### Finding the right biaxial strain in the (001) plane for a chosen density in GeBiSbTe4 (C2/m)

For GeBiSbTe4 (C2/m), the aim is a density of 7.02 g/cm³, within 0.01 g/cm³. The question is what biaxial strain in the (001) plane gets there, and PET-OMat-S calculations in UPET answer it. Runs are possible at -2, -1, 0, +1 and +2 %, and at no other settings.

Starting at 0 %, the calculation gives 6.93 g/cm³.
It is well established that stretching a crystal usually lowers its density. Given that the current value is too low, −1 % is the natural next choice, and it yields 6.98 g/cm³.
By a linear estimate from the last two runs, the target lies near −1.8 %. The run at −2 %, the nearest setting available, gives 7.03 g/cm³.
This lands close enough to the target of 7.02 g/cm³, and the search stops there.